### Determination of the thickness of a film with (100) faces at which SnO2 (P4_2/mnm) attains a target minimum direct gap

Target: a minimum direct gap of 1.98 eV (tolerance 0.02 eV) for SnO2 (P4_2/mnm), adjusted through the thickness of a film with (100) faces. Method: PBEsol, GPAW 26.7.0. Within this data set, the setting takes the values 4.8, 7.2, 9.5 and 11.9 Å only.

A first run was made at 7.2 Å. It gives 1.78 eV.

Too low. With only one run, the direction is unknown, so 4.8 Å was tried next. The result is 1.97 eV.

This value lies within the tolerance of the target, and the search stops here.